## Which of the crystals of two elements has the density we want

Here's the question. We have 10 crystals of two elements. Which one has a density of 12.529 g/cm³, within 0.400 g/cm³? We calculate the density with optB86b-vdW in VASP, one candidate at a time. Here's the mean atomic mass of each candidate. That part is known already.

```
candidate    structure  mean atomic mass (u)
Ge7Pb             P3m1                  89.5
TiIr7            Fm-3m                 174.2
Ta2Se5            Cmmm                 108.1
ZnAl7           P4/mmm                  31.8
BaAl4           I4/mmm                  49.1
Hf2Ag           I4/mmm                 155.0
WO3          ReO3 type                  58.0
ScAl3       Cu3Au type                  31.5
InN        zinc blende                  64.4
Mn3Pt       Cu3Au type                  90.0
```

For crystals of two elements, a higher mean atomic mass mostly goes with a higher density. That is what earlier results show. So it guides our choice.

1. Start with ScAl3. It comes out at 3.054 g/cm³.
2. Too low. So next we want a higher mean atomic mass. That's Ta2Se5, at 108.1 u. It gives 6.373 g/cm³.
3. The value is too low, so we move to a higher mean atomic mass. We take Hf2Ag (155.0 u) and get 12.752 g/cm³.

So this is the crystal we were looking for.